At what biaxial strain in the (0001) plane does the minimum direct gap of CrSi2 (P6_422) come to 0.614 eV, within 0.006 eV? The runs below, done with PBEsol in VASP, answer this. I should say that runs are possible at -2.25, -1.5, -0.75 and 0 % and at nothing in between.

The first setting tried was 0 %, and it gave 0.526 eV. The first run was at one end of the available settings, and its result came out too low. That leaves only the settings on one side, so the next run used -0.75 %, which gives 0.567 eV. A linear estimate from the last two runs gives about -1.61 %. The next run was therefore at -1.5 %, the nearest available setting, with a result of 0.610 eV. That meets the target within the tolerance, so there was no need to go further. In all, the search used three runs.

For reference, this is the full list of runs, in the same order as they were carried out.

| strain (%) | minimum direct gap (eV) |
|---|---|
| 0 | 0.526 |
| -0.75 | 0.567 |
| -1.5 | 0.610 |